Our goal is a volume per atom of 12.21 Å³, within 0.50 Å³, among 10 crystals that contain thallium. We compute the volume per atom of one candidate after another with PBE+U in VASP.

We already know the mean atomic mass of every candidate, as the table shows.

\begin{tabular}{lrr}
\hline
candidate & structure & mean atomic mass (u) \\
\hline
VTl5F8 & R-3m & 87 \\
VMn6TlO12 & C2/m & 39 \\
V2TlPbF9 & C2/c & 53 \\
Cs2VTlF6 & R-3m & 64 \\
Na4VTlO4 & Pmmn & 41 \\
KMnTl2F6 & P-1 & 62 \\
CrTl2AgF6 & Fm-3m & 68 \\
MnTlCuO2 & Pnma & 71 \\
CrInTl2F6 & Fm-3m & 69 \\
VTl5O4 & Pmn2\_1 & 114 \\
\hline
\end{tabular}

The choice follows a trend seen in earlier results for crystals that contain thallium. Those with a higher mean atomic mass mostly have a larger volume per atom. The first candidate is KMnTl2F6. It gives 18.68 Å³. Since the value lies above the target, we move to a lower mean atomic mass and take Na4VTlO4, at 41 u. It yields 16.87 Å³. That is too high, so we turn to a crystal with a lower mean atomic mass: VMn6TlO12, with 39 u. It gives 10.81 Å³. The three runs do not produce a match. We expect the wanted crystal to have a mean atomic mass between 39 u and 41 u, based on the results so far and the guiding rule, yet no untried candidate falls between these values. The closest result remains 10.81 Å³, for VMn6TlO12.